### Target band gap within crystals that contain arsenic

The question is which of 11 crystals that contain arsenic reaches a band gap of 0.4 eV, within 0.1 eV. Candidates are calculated one after another using PBE in Elk 10.4.9. These calculations use structures previously relaxed with PBEsol.

Each candidate is listed with its mean atomic mass, which is already known.

| candidate | structure | mean atomic mass (u) |
|---|---|---|
| YScAs2 | P4/mmm | 70.93 |
| AlPd2Ir2As | P4mm | 116.53 |
| ScAs | rock salt | 59.94 |
| AlB2Sb2As | P3m1 | 61.17 |
| In4As3P | Amm2 | 89.38 |
| Ca6Sb2AsN | Fm-3m | 57.29 |
| Al4As3P | Pmm2 | 45.46 |
| GaInAsP | P-4m2 | 72.61 |
| Al3SbAs2 | P3m1 | 58.76 |
| Ga4AsP3 | P-4m2 | 55.84 |
| AlGa2SbAs2 | Imm2 | 73.01 |

Guide for the choice: in earlier results for crystals that contain arsenic, mean atomic mass and band gap mostly move in opposite directions, a higher mean atomic mass with a smaller band gap.

1. AlPd2Ir2As is calculated first and gives 0.0 eV.
2. Since the value is too low, In4As3P is tried next for its lower mean atomic mass of 89.38 u. It gives 0.0 eV.
3. To raise the result, the next crystal has a lower mean atomic mass: AlGa2SbAs2, at 73.01 u. Its calculation gives 0.5 eV.

Close enough to 0.4 eV, so this crystal is the one looked for.